### Identifying a candidate with the required elastic constant C11 among crystals of space group P-3m1

Using UPET with PET-OMat-S, the elastic constant C11 is calculated for candidates from 13 crystals of space group P-3m1, one at a time, until one reaches 90.6 GPa within 8.0 GPa.

The candidates and their volume per atom, as obtained in earlier calculations, are tabulated below.

```
candidate	volume per atom (Å³)
TiAl2Ni3	12.53
FeAuTe2	21.22
Ni2RuGe6	16.23
TaRu9W2	14.51
CoAuSn2	19.87
Al6Co3Ni2Ag	12.59
InFe2Rh3	14.75
Ba2EuSi6	23.99
LaAl2N3	11.38
SrSi2Sn2	27.11
Ti4BS2N	12.74
ZrTaAlC	15.87
Cr5NiTe6	22.20
```

In earlier work on crystals of space group P-3m1, those with a larger volume per atom were mostly found to have a lower elastic constant C11. Candidates are picked with this in mind.

1. The first candidate is Ti4BS2N, whose elastic constant C11 comes out at 276.5 GPa.
2. The result lies above the target. The next choice, CoAuSn2, has a larger volume per atom of 19.87 Å³ and gives 132.2 GPa.
3. Drawing a straight line through the two latest results gives a volume per atom of about 21.93 Å³. Cr5NiTe6, with 22.20 Å³, is the nearest of those remaining and gives 86.7 GPa.

With this the search is complete after three runs: this is the crystal required.